The task is to find, among 11 crystals that contain barium, one with a formation energy of −3.2661 eV/atom to within 0.0900 eV/atom. Candidates are calculated one by one with PBEsol in VASP.

The mean nearest-neighbour distance of each candidate is known from earlier calculations and is listed below.

```
candidate,structure,mean nearest-neighbour distance (Å)
Ba6SbPN2,P4/mmm,2.9251
Ba2Zr2V3O12,R-3,1.9811
BaSrHfNbO6,F-43m,2.1984
BaSrPt2AsP,P3m1,2.7128
Ba4HfNb3O12,Im-3m,2.2113
Ba2SrRuO6,R-3,2.1154
Ba2SrHf2TiO9,Cmmm,2.1600
Ba4SrCdO6,Pmmm,2.5659
BaTaNO2,P4/mmm,2.2159
Ba4SeO3,Pm-3m,2.9320
Ba3ZrTi2O9,P4mm,2.1505
```

For crystals that contain barium, earlier calculations indicate that the formation energy is mostly higher where the mean nearest-neighbour distance is larger. The selection of candidates follows this trend. The first calculation, for Ba4HfNb3O12, yields −3.0875 eV/atom. The value lies above the target, so Ba3ZrTi2O9, whose mean nearest-neighbour distance of 2.1505 Å is smaller, is calculated next, giving −3.2616 eV/atom. That result is within the tolerance, and this crystal is therefore the one sought.